## Minimum direct gap of GaInSeS (P-6m2) as a function of biaxial strain in the (0001) plane

The aim is to find the biaxial strain in the (0001) plane at which the minimum direct gap of GaInSeS (P-6m2) reaches 0.27 eV, within 0.03 eV. This is determined from optB88-vdW calculations in SIESTA 5.4.2. The calculations use geometries relaxed earlier with PBE+D3(BJ). No runs can be made at settings other than -1.5, -0.75, 0, +0.75 and +1.5 %.

The initial run is at -0.75 %. It gives 0.71 eV. Too high so far. To find out which way to go, a second run is made at +0.75 %, with the result 0.41 eV. A linear estimate based on the last two runs gives roughly +1.45 %. The next run uses +1.5 %, nearest to that, and yields 0.27 eV. The value falls inside the tolerance, which ends the search.